Which of the single layers had the work function we wanted

We had 15 single layers and wanted one with a work function of 6.045 eV, give or take 0.050 eV. Each candidate took its own rev-vdW-DF2 calculation in VASP, one after the other.

The table below gave the mean nearest-neighbour distance for every candidate, taken from earlier calculations.

\begin{tabular}{lr}
\hline
candidate & mean nearest-neighbour distance (Å) \\
\hline
PdBr2 & 2.64 \\
W2Sn2Te7S & 2.68 \\
MnOF & 1.90 \\
TiSn2Se6 & 2.64 \\
MnBi2P2I2 & 2.89 \\
PtTeSe & 2.60 \\
VCrCl6 & 2.35 \\
Cd2TeSe & 2.83 \\
TiCl3 & 2.41 \\
VSn2Se6 & 2.56 \\
VTe2 & 2.71 \\
Ga2GePbTe2 & 2.62 \\
NbW3Se4S4 & 2.46 \\
MnGe2S4 & 2.39 \\
In2GeTe4 & 2.91 \\
\hline
\end{tabular}

The choice was guided by earlier results for single layers, where those with a larger mean nearest-neighbour distance mostly had a smaller work function.

1. First up was MnOF. Its work function was 6.713 eV.
2. To bring the value down, the next pick had a larger mean nearest-neighbour distance. It was VCrCl6, whose mean nearest-neighbour distance was 2.35 Å, and the result was 6.060 eV.

So this was the crystal we had been looking for.